# Finding the pressure that gives HfSn3O6 (P4/mmm) a wanted density

At which pressure does the density of HfSn3O6 (P4/mmm) reach 7.656 g/cm³, within 0.010 g/cm³? This is answered with revTPSS calculations in VASP. The available settings are 0, 2, 4 and 6 GPa. Runs at other values are not possible.

Starting at 6 GPa, the value comes out as 7.910 g/cm³.

The value so far is too high. Since pressure raises the density, the next setting should lie on the side that corrects this, so the next run uses 4 GPa. It gives 7.829 g/cm³.

From the last two results, a straight line meets the target at roughly -0.3 GPa. The run at 0 GPa, the closest available, gives 7.659 g/cm³.

That is close enough to the target 7.656 g/cm³, and the search ends after three runs.